For Li2O (Pnma), we look for the thickness of a film with (001) faces that brings the band gap to 3.60 eV, within 0.02 eV. The runs are done with HSE06 in VASP 6.6.1. Runs can only be done at 5.8, 8.7, 11.7 and 14.6 Å. Nothing in between is available.

At 11.7 Å, the first calculation yields 3.89 eV. The value is above the target. To find the direction, a second run is made at 14.6 Å, giving 3.91 eV. Wrong direction: the next setting is 8.7 Å, on the opposite side, and it yields 3.82 eV. The value moved toward the target without reaching it. Going further, to 5.8 Å, gives 3.59 eV. This meets the tolerance, which ends the search after four runs.